Tuning the mean nearest-neighbour distance of MgTiO3 (R-3) by thickness of a film with (0001) faces

The aim is to find the thickness of a film with (0001) faces at which the mean nearest-neighbour distance of MgTiO3 (R-3) reaches 1.848 Å, within 0.005 Å. Calculations with rigid-ion Morse in LAMMPS are used to answer this. Because the runs were restricted to 4.7, 9.4, 14 and 18.7 Å, intermediate settings are not considered here.

The search begins at 14 Å, where the result is 1.873 Å.

Too high a value after one run leaves the direction open, so 18.7 Å is tried next and gives 1.887 Å.

Because the last change led away from the target, the next setting, 9.4 Å, lies on the other side. It gives 1.845 Å.

With this value inside the tolerance, no further runs are needed.